## Picking a crystal by mean nearest-neighbour distance from crystals that contain tantalum

Target: a mean nearest-neighbour distance of 2.75 Å (tolerance 0.04 Å) among 11 crystals that contain tantalum. I run PET-MAD-S 1.6 in UPET 0.3.1 on one candidate after another. The mean atomic mass of each candidate, known before the search:

```
candidate    structure  mean atomic mass (u)
TaVO5             P2/m                  44.6
ZrTa5Au2         P-4m2                 173.7
Ta3VB4              Cm                  79.6
TaW2         CdI2 type                 182.9
ZrTaCN          P4/mmm                  74.5
Ta2NbAsO10        Amm2                  49.3
Ta3NbP4             C2                  95.0
Ta4AlTe4Se4      F-43m                 121.3
Ta2NbW3C5           P1                  96.9
TaVCN              R3m                  64.5
TaBiSe4           Cmmm                 117.6
```

Among crystals that contain tantalum, a higher mean atomic mass has mostly gone with a larger mean nearest-neighbour distance in earlier results, so I let the mean atomic mass guide my choice. I begin with TaBiSe4 and get 2.61 Å. The result is too low. Next is Ta4AlTe4Se4, with a mean atomic mass of 121.3 u, which is higher. It gives 2.55 Å. Ta4AlTe4Se4 does not follow the guide: its result is further off. So mean atomic mass is not the only thing that matters, and I continue. Since the value is too low, I pick ZrTa5Au2, whose mean atomic mass is higher at 173.7 u. Result: 2.70 Å. Since the value is too low, I pick TaW2, whose mean atomic mass is higher at 182.9 u. Result: 2.77 Å. That is the one. I stop here.